## Target mean nearest-neighbour distance for Ca2TaBiO6 (I4/m): search over pressure

Goal: a mean nearest-neighbour distance of 2.120 Å for Ca2TaBiO6 (I4/m), within 0.002 Å, by varying the pressure. All runs use PBE in VASP. Only the settings 0, 2.5, 5 and 10 GPa are available for runs.

Starting at 0 GPa, the result is 2.128 Å.

So far the value is too high. Given that pressure usually brings the atoms closer together, 5 GPa is run next and produces 2.110 Å.

Drawing a straight line through the last two runs puts the target at about 2.2 GPa. The run at 2.5 GPa, nearest to it, gives 2.119 Å.

This is within the tolerance, so the search ends.